Finding the biaxial strain in the (001) plane that gives ZrAlCN (P4/mmm) a set in-plane stress

Find, with PET-OMAD-S in UPET, the biaxial strain in the (001) plane that gives ZrAlCN (P4/mmm) an in-plane stress of -9.2 GPa within 0.8 GPa. The calculations can be run at -1.5, -0.75, +0.75 and +1.5 % and at no other setting.

A first run at +0.75 % yields 3.9 GPa. So far the value is too high, and more stretching needs more tensile stress. This points to -0.75 %, giving -4.5 GPa. Drawing a straight line through the last two results gives roughly -1.59 %. The closest setting, -1.5 %, yields -9.4 GPa. This is within the tolerance of the target, so the search ends.